### Thickness of a film with (001) faces required for a target ionisation energy of AlN (rock salt)

The thickness of a film with (001) faces is sought at which AlN (rock salt) has an ionisation energy of 4.986 eV within 0.005 eV. Each run is an r2SCAN calculation in VASP. Before these calculations, each structure was relaxed with PBEsol. The choice of setting is restricted to 6.1, 8.1, 10.1 and 12.2 Å.

The first run, at 12.2 Å, gives 4.922 eV. The first run used an extreme setting and gave a value that is too low, which leaves settings on one side only. The next is 10.1 Å, giving 4.947 eV.

The change went the right way but not far enough. At 6.1 Å, further on, the result is 5.030 eV. With the target between the results at 6.1 Å and 10.1 Å, the next run at 8.1 Å gives 4.984 eV. The target 4.986 eV is met within the tolerance, which ends the search after four runs.